We want to find, among 10 crystals that contain aluminium, one whose maximum zone-centre phonon frequency without LO shift is 534 cm⁻¹ to within 10 cm⁻¹. Each candidate is calculated in turn with PET-OMAD-S in UPET. The table below lists the mean nearest-neighbour distance of each candidate, taken from earlier calculations.

```
candidate              mean nearest-neighbour distance (Å)
Al2PCl (R-3m)                                        2.584
ScAl2Ga3N6 (P-4m2)                                   1.938
AlCuIr (half-Heusler)                                2.438
GaAlN2 (P-6m2)                                       1.915
Ti4Al3Mo (Cm)                                        2.699
Al2AsP (R-3m)                                        2.543
Al2In4AsP5 (Pm)                                      2.451
AlAg (P-3m1)                                         2.739
AlIn2SbN2 (P3m1)                                     2.182
AlHgBiTe4 (I-4)                                      2.732
```

Earlier results for crystals that contain aluminium show that those with a larger mean nearest-neighbour distance mostly have a lower maximum zone-centre phonon frequency without LO shift. This guides the choice of the next candidate.

1. For Al2PCl, the first candidate, the result is 303 cm⁻¹.
2. That falls short, so a crystal with a smaller mean nearest-neighbour distance is next. For AlIn2SbN2, with a mean nearest-neighbour distance of 2.182 Å, we find 540 cm⁻¹.

This is the crystal we wanted, and the search ended after two runs.